The question was which of 12 crystals that contain zirconium had a maximum zone-centre phonon frequency without LO shift of 226.6 cm⁻¹, within 20.0 cm⁻¹. The maximum zone-centre phonon frequency without LO shift was calculated for one candidate at a time with PET-OMat-S in UPET. The mean atomic mass was already known for each candidate and is listed below.

| candidate | structure | mean atomic mass (u) |
|---|---|---|
| ZrMo2N3 | P6_322 | 54.19 |
| LiZrCuS3 | Cmcm | 42.98 |
| ZrTi4N5 | R-3m | 35.27 |
| ZrHfSi4N6 | P3m1 | 38.84 |
| Ba2Zr2Hf3O12 | R-3 | 62.35 |
| BaZrNi10 | P6/mmm | 67.96 |
| ZrWSe8 | P422 | 90.68 |
| ZrHfAs3Se | P4mm | 95.58 |
| Zr2HfN3 | I4/mmm | 67.16 |
| Zr2Ta3N5 | I4/mmm | 79.53 |
| ZrTi4N5 | I4/m | 35.27 |
| ZrWN2 | Pmm2 | 75.77 |

For crystals that contain zirconium, earlier results indicated that the maximum zone-centre phonon frequency without LO shift was mostly lower where the mean atomic mass was higher. This rule guided the search.

ZrTi4N5 (R-3m) was calculated first. Its maximum zone-centre phonon frequency without LO shift was 570.6 cm⁻¹. Since the value exceeded the target, the next candidate was ZrWN2, with a higher mean atomic mass of 75.77 u. Its result was 563.5 cm⁻¹. To bring the value down, ZrHfAs3Se was calculated next, its mean atomic mass being 95.58 u and thus higher. The result was 221.3 cm⁻¹. The search ended here, since this was the crystal that had been sought.